Which of 9 crystals that contain zinc has an effective electron mass of 0.12 mₑ, within 0.01 mₑ? Candidates are calculated one by one with r2SCAN in VASP. Geometry came from a prior PBEsol relaxation. For each candidate, minimum direct gap is already known from earlier calculations:

| candidate | minimum direct gap (eV) |
|---|---|
| Sc2Zn2CdO6 (R3m) | 1.9 |
| Mg3ZnSe4 (R-3m) | 1.8 |
| Zn2CdHgS4 (P3m1) | 1.2 |
| ZnAl2SnN4 (Pm) | 1.2 |
| ScZnInO4 (R3m) | 2.4 |
| SrZnO2 (P4/mmm) | 0.5 |
| ZnCdGe4O10 (Amm2) | 1.8 |
| Zn3SnO4 (Imm2) | 2.2 |
| Zn2In2CdO6 (R3m) | 0.7 |

Earlier results on crystals that contain zinc show a trend: where minimum direct gap is larger, effective electron mass is mostly larger. Candidates are chosen with this in mind.

First candidate: ZnAl2SnN4. Effective electron mass: 0.20 mₑ. The result is above target, so Zn2In2CdO6, with a smaller minimum direct gap of 0.7 eV, is next. It gives 0.16 mₑ. This is too high, so a crystal with a smaller minimum direct gap comes next: SrZnO2, whose minimum direct gap is 0.5 eV. It gives 0.12 mₑ. That matches the target of 0.12 mₑ, so this crystal is the answer. Search closed after three runs.